Cadmium-doped crystals that contain lead: screening for a given change in volume per atom

Among 8 cadmium-doped crystals that contain lead, I wanted one with a change in volume per atom of -0.9 %, to within 0.1 %. The change in volume per atom was calculated with PBEsol in VASP 6.6.1 for one candidate at a time.

For each candidate, the distance to the site's neighbours from earlier calculations is as follows.

```
candidate   crystal structure                      defect  mean distance to neighbours (Å)
Ni3Pb2S2                 R-3m  Cd-doped, cell of 28 atoms                             2.80
Pb2TeSe                  R-3m  Cd-doped, cell of 28 atoms                             2.98
ZnPd6Pb                P4/mmm  Cd-doped, cell of 32 atoms                             2.80
Au2PbP2                  Cmcm  Cd-doped, cell of 30 atoms                             2.50
Pt3Pb              Cu3Au type  Cd-doped, cell of 32 atoms                             2.84
Al2PbS4                  Cccm  Cd-doped, cell of 28 atoms                             2.52
Li2Ta2PbO7             I4/mmm  Cd-doped, cell of 24 atoms                             2.20
Ga4SiPb                   R3m  Cd-doped, cell of 24 atoms                             2.95
```

For cadmium-doped crystals that contain lead, earlier results point to a pattern: a larger distance to the site's neighbours usually comes with a smaller change in volume per atom. That is what I went by here.

The search starts at Cd-doped Pb2TeSe, whose change in volume per atom is -1.4 %.

Since the result is below the target, I picked Cd-doped Ga4SiPb, with a smaller distance to the site's neighbours of 2.95 Å. Its result is -1.7 %.

The result for Cd-doped Ga4SiPb moved away from the target, against the rule of thumb, so distance to the site's neighbours is not all that counts. I continued the search. To bring the value up I chose Cd-doped Pt3Pb, with a smaller distance to the site's neighbours (2.84 Å). It gives -0.9 %.

This crystal is the match, and the search is finished after three runs.